The aim is to find the shear strain between [0001] and [11-20] at which AlIn2N3 (P-3m1) has a band gap of 1.19 eV, within 0.01 eV. The runs were made with PBE in GPAW. Structural relaxation had been done earlier, with PBEsol. Runs are possible at 0, +1.5, +3 and +4.5 %, and not at any setting in between.

The first run, at 0 %, gives 1.22 eV.

The search began at the edge of the available settings, where the result came out too high. This leaves one direction open, and the run with +1.5 % gives 1.19 eV. This is within the tolerance of the target, so the search ends after two runs.